### Finding a crystal with a set effective electron mass among crystals of two elements

Of 9 crystals of two elements, we looked for one with an effective electron mass of 0.530 mₑ to within 0.020 mₑ, calculating the effective electron mass with r2SCAN in GPAW 26.7.0 for one candidate at a time. The geometries used here came from an earlier relaxation with PBEsol.

Values of band gap for all candidates were already available from earlier calculations:

\begin{tabular}{lrr}
\hline
candidate & structure & band gap (eV) \\
\hline
TiO2 & I4\_1/amd & 2.566 \\
SrF2 & fluorite & 7.662 \\
Si5Ge3 & Amm2 & 0.569 \\
ZnO & wurtzite & 1.232 \\
CaCl2 & Pnnm & 6.049 \\
Ga2O3 & R-3c & 3.471 \\
PtAs2 & Pa-3 & 0.418 \\
PtN2 & Pa-3 & 1.714 \\
MgS & P6\_3mc & 4.177 \\
\hline
\end{tabular}

Earlier results for crystals of two elements showed that those with a larger band gap mostly had a larger effective electron mass, and this guided the choice.

1. The effective electron mass of Ga2O3, the first candidate, was 0.243 mₑ.
2. To bring the value up, we picked SrF2, with a larger band gap of 7.662 eV, and obtained 0.523 mₑ.

This crystal was the one sought, which ended the search.